Screening crystals of space group P-3m1 for a given Young's modulus

The aim is to find, among 11 crystals of space group P-3m1, one with a Young's modulus of 28.4 GPa, within 2.0 GPa. Candidates are calculated one after the other with rVV10 in the unnamed plane-wave code.

The table lists the volume per atom of every candidate, taken from earlier calculations.

| candidate | volume per atom (Å³) |
|---|---|
| NiH2O2 | 7.894 |
| Zn2Al2Se5 | 23.346 |
| ZnCdC2N4 | 12.303 |
| V2Pd3S8 | 23.004 |
| YI | 35.633 |
| MgGe2Br6 | 29.010 |
| SnPb2I6 | 42.210 |
| GeBi2Sb2Te7 | 33.963 |
| Sc2Ge2Te5 | 29.759 |
| PtSn3Se8 | 25.536 |
| In2Ge2Te5 | 30.798 |

For crystals of space group P-3m1, earlier results link a larger volume per atom to a lower Young's modulus in most cases. Candidates are chosen with this in mind. The first candidate is NiH2O2. Its Young's modulus comes out as 96.6 GPa. Since the value is above the target, the search moves to a larger volume per atom. YI, at 35.633 Å³, yields 28.3 GPa. With 28.3 GPa, YI meets the target. The search ends after two runs.